## Nitrogen-doped crystals: selection of a candidate by substitution energy

Calculations with SevenNet-0, performed in SevenNet for one candidate at a time, are used to find which of 12 nitrogen-doped crystals has a substitution energy of 4.40 eV to within 0.20 eV. Values of the change in volume per atom from earlier calculations are listed below for all candidates.

```
candidate  crystal structure                                                              defect  change in volume (%)
Ba2ZrNbO6             P4/mmm                                           N-doped, cell of 40 atoms                 0.015
IrRuO4                  Cmmm  N-doped, −1.5% biaxial strain in the (100) plane, cell of 24 atoms                 0.230
Ba2TiNbO6             P4/mmm                                           N-doped, cell of 30 atoms                 0.797
Mg2ZnO3                P-3m1   N-doped, +3% biaxial strain in the (0001) plane, cell of 24 atoms                 0.066
TiC                rock salt                                           N-doped, cell of 54 atoms                -0.264
ZnSiO3                  Imm2                                           N-doped, cell of 50 atoms                 0.833
HfSnO4                  Cmmm                                           N-doped, cell of 24 atoms                 0.929
Al4SbAs2P              P-42m                                           N-doped, cell of 64 atoms                -1.889
NbO                    Pm-3m                                           N-doped, cell of 24 atoms                -0.034
Li2TaNbO6                 R3                                           N-doped, cell of 40 atoms                 0.981
Cd4HgS5                  R3m                                           N-doped, cell of 30 atoms                -2.773
MgZnO2                  R-3m                                           N-doped, cell of 28 atoms                -0.003
```

The choice of candidates is guided by earlier results for nitrogen-doped crystals, in which a larger change in volume per atom mostly accompanies a higher substitution energy.

For N-doped Li2TaNbO6, the first candidate, the substitution energy comes out as 4.86 eV.

This is too high, so a crystal with a smaller change in volume per atom is taken next. The choice is N-doped Ba2TiNbO6, with a change in volume per atom of 0.797 %, and it gives 2.98 eV.

Since the result is too low, the search moves to a larger change in volume per atom. The candidate N-doped HfSnO4, whose change in volume per atom is 0.929 %, gives 4.72 eV.

As the result exceeds the target, the next candidate should have a smaller change in volume per atom. N-doped ZnSiO3, at 0.833 %, is chosen and yields 4.42 eV.

This crystal therefore meets the target of 4.40 eV, and the search concludes after four runs.